### Screening crystals of space group I-4 for a target minimum direct gap

Goal: among 13 crystals of space group I-4, find one with a minimum direct gap of 3.613 eV within 0.200 eV. The minimum direct gap is computed with PBE+D3(BJ) in CP2K for one candidate after another. All structures used here had already been relaxed with PBEsol. The table below gives the known mean atomic mass of each candidate.

| candidate | mean atomic mass (u) |
|---|---|
| Cd4HgTe5 | 128.82 |
| GaCu2BS4 | 41.98 |
| BNO4 | 14.80 |
| Zn2CdHgTe4 | 119.27 |
| BPO4 | 17.63 |
| SnSiO4 | 35.13 |
| Al2CuAgSe4 | 67.66 |
| AlInAg2Se4 | 84.18 |
| Zn4SiSnO8 | 38.31 |
| BAsO4 | 24.95 |
| Mg4SiSnO8 | 26.57 |
| Si4SnC5 | 29.11 |
| Cd4SiSnO8 | 51.74 |

Earlier results for crystals of space group I-4 show that those with a higher mean atomic mass mostly have a smaller minimum direct gap. This relation guides the choice among the candidates.

For BPO4, the first candidate, I get 7.587 eV.

That is too high, so the next candidate should have a higher mean atomic mass. I chose AlInAg2Se4, whose mean atomic mass is 84.18 u. It gives 0.515 eV.

The straight line through the last two results meets the target near a mean atomic mass of 55.03 u, so I ran Cd4SiSnO8, whose mean atomic mass of 51.74 u is the closest left. It gives 1.047 eV.

That is too low, so the next candidate should have a lower mean atomic mass. I chose BAsO4, whose mean atomic mass is 24.95 u. It gives 4.906 eV.

From the last two runs, a straight line reaches the target at a mean atomic mass of about 33.93 u. I took SnSiO4 (35.13 u), the nearest one left, and got 3.607 eV.

The result meets the target value 3.613 eV, so this is the crystal I was looking for.